The aim is to find the share of Se replaced by S at which the volume per atom of PbSe (rock salt) reaches 27.8 Å³, within 0.1 Å³. This is determined by calculations with PET-OMAD-S in UPET 0.3.1. Runs can be performed at 0, 25, 50, 75 and 100 %, and at no other setting.

Starting at 75 %, the calculation returns 26.4 Å³. This is below the target, and a single run does not show which way to go, so a second run is made at 25 %. It gives 27.8 Å³. This is within the tolerance, and the search was stopped after two runs.